The search concerns 9 crystals that contain zinc, and the goal is a Debye temperature of 334 K, within 10 K. With PBEsol in the unnamed code, the candidates are calculated one at a time. Earlier calculations give the mean nearest-neighbour distance of each candidate, as listed in the following table.

```
candidate     structure  mean nearest-neighbour distance (Å)
MgZn4O5            C2/m                                2.116
ZnAg2SnS4        Pmn2_1                                2.374
Zn5CdTe5S          P3m1                                2.570
MgZn5Te5S          P3m1                                2.564
Zn2GaNO2         Cmc2_1                                1.919
ZnCd3Te2Se2        Cmm2                                2.584
ZnAlNO           Pca2_1                                1.870
ZnCu2SiSe2S2         C2                                2.243
Zn5Cd2S7            R3m                                2.343
```

Among crystals that contain zinc, a larger mean nearest-neighbour distance has mostly gone together with a lower Debye temperature in earlier results, and the search makes use of this.

1. The search starts with ZnAlNO. Its Debye temperature is 606 K.
2. Above the target as it is, this result calls for a crystal with a larger mean nearest-neighbour distance. The choice falls on Zn5Cd2S7, with 2.343 Å, which gives 302 K.
3. A linear estimate from the two latest results places the target near a mean nearest-neighbour distance of 2.293 Å. Among the remaining candidates, ZnCu2SiSe2S2 (2.243 Å) is closest, and its result is 329 K.

The crystal sought is therefore this one, found within the tolerance of the target after three runs.